Calculations with PBEsol+SOC in GPAW are used to determine the biaxial strain in the (0001) plane at which the Fermi velocity of LaPd2 (P6/mmm) comes to 3.965 ×10⁵ m/s, within a tolerance of 0.010 ×10⁵ m/s. Before these calculations, the crystal structures had been relaxed with a different method, namely PBEsol. The calculations, however, can only be carried out at -2, -1, 0, +1 and +2 %, and at no other settings.

At 0 %, the initial run gives a value of 4.051 ×10⁵ m/s.

The value so far lies above the target. Since one run cannot show the direction to go, we try +1 % next and obtain 4.086 ×10⁵ m/s.

A linear estimate from the last two runs places the target at roughly -2.5 %, so the next run is at the nearest available setting, -2 %. It gives 3.823 ×10⁵ m/s.

With the target enclosed by the runs at -2 % and 0 %, the next choice is -1 %, between these two settings. There the result is 3.958 ×10⁵ m/s.

With this result inside the tolerance, the search stops, having taken four runs in total.